Using VASP and PBEsol, we look for the strain along a shortest lattice vector under uniaxial stress at which the calculated effective hole mass of ZrPtSe2S2 (single layer) equals 0.59 mₑ, allowing a deviation of 0.01 mₑ. The calculations in this exercise can only be run at the following settings: 0, +1.5, +3 and +4.5 %.

As a starting point we take 0 %, and the result is 0.75 mₑ. Since the first run already sat at an end of the range and came out too high, the search can only move the other way. +3 % gives 0.62 mₑ.

Since the last step helped but fell short, we take a further step to +4.5 %. The result is 0.59 mₑ. Since the value now falls within the tolerance, no further runs are needed, and the search finishes after three runs.